## Searching cadmium-doped crystals for a given substitution energy

The goal is to find, among 13 cadmium-doped crystals, a crystal whose substitution energy is 1.039 eV to within 0.200 eV. The substitution energy was computed with PBE in GPAW 26.7.0, candidate by candidate. These are the distance to the site's neighbours values from earlier calculations, one per candidate:

```
candidate  crystal structure                                                               defect  mean distance to neighbours (Å)
Al2Cu                 I4/mcm                                           Cd-doped, cell of 24 atoms                           3.0083
LiZn                   Fd-3m                                           Cd-doped, cell of 32 atoms                           2.7621
Ga2SbAs                 P3m1                                           Cd-doped, cell of 36 atoms                           2.6948
Al3As2P                 Imm2                                           Cd-doped, cell of 30 atoms                           2.5960
ZnS                   P6_3mc                                           Cd-doped, cell of 32 atoms                           2.5049
MgCuP                   Pnma                                           Cd-doped, cell of 24 atoms                           2.6141
NaF                rock salt                                           Cd-doped, cell of 32 atoms                           2.4915
AlCu3                 P4/mmm                                           Cd-doped, cell of 32 atoms                           2.6933
AlGa4As5                 R3m                                           Cd-doped, cell of 40 atoms                           2.6040
GaTe               NiAs type                                           Cd-doped, cell of 36 atoms                           3.0224
Al3InO6                   R3                                           Cd-doped, cell of 40 atoms                           2.2565
LiZnSb                  Pmmn  Cd-doped, +0.5% biaxial strain in the (100) plane, cell of 24 atoms                           3.1636
AlAuO2              P6_3/mmc                                           Cd-doped, cell of 32 atoms                           2.1818
```

The earlier results for cadmium-doped crystals point to a trend: a larger distance to the site's neighbours mostly goes along with a lower substitution energy. That's what guides the choice here.

The first calculation is for Cd-doped Al2Cu. It gives 0.649 eV. That's below the target. Next is Cd-doped LiZn, whose distance to the site's neighbours is smaller at 2.7621 Å, and it gives -0.013 eV. Cd-doped LiZn went in the opposite direction to what the distance to the site's neighbours suggested, so the distance to the site's neighbours is only a rough guide. Since the result is below the target, I picked a crystal with a smaller distance to the site's neighbours, Cd-doped Al3As2P with 2.5960 Å, and got 1.591 eV. The linear estimate from the last two results is a distance to the site's neighbours of about 2.6532 Å. Cd-doped MgCuP comes closest among those left, with 2.6141 Å, and gives 1.698 eV. Cd-doped MgCuP went in the opposite direction to what the distance to the site's neighbours suggested, so the distance to the site's neighbours is only a rough guide. Since the result is above the target, I picked a crystal with a larger distance to the site's neighbours, Cd-doped Ga2SbAs with 2.6948 Å, and got 0.434 eV. A straight-line fit to the last two points suggests a distance to the site's neighbours of about 2.6562 Å. That makes Cd-doped AlCu3 (2.6933 Å) the best remaining pick, and it comes out at 0.962 eV. This crystal fits 1.039 eV, which means the search is over after six runs.